Which of 8 crystals of space group Pm-3m has an effective electron mass of 0.33 mₑ, within 0.01 mₑ? The effective electron mass is calculated with WC in SIESTA for one candidate at a time. Earlier calculations provide the band gap for every candidate, as collected in the following table.

```
candidate  band gap (eV)
Sc3InN4              0.4
YAl3N4               1.4
Sr3PbO4              1.6
Li8SeS3              3.0
Al3InN4              2.0
Li8Se3S              3.0
ScAl3N4              2.0
Mg8SiGe3             0.4
```

Among crystals of space group Pm-3m, a larger band gap has mostly gone with a larger effective electron mass in earlier results, and this guides the search. Calculated first, ScAl3N4 gives 0.38 mₑ. With the result above the target, YAl3N4 is chosen for its smaller band gap of 1.4 eV. It gives 0.33 mₑ. Since this is within the tolerance of the target value, this crystal is the one that was looked for, found after two runs.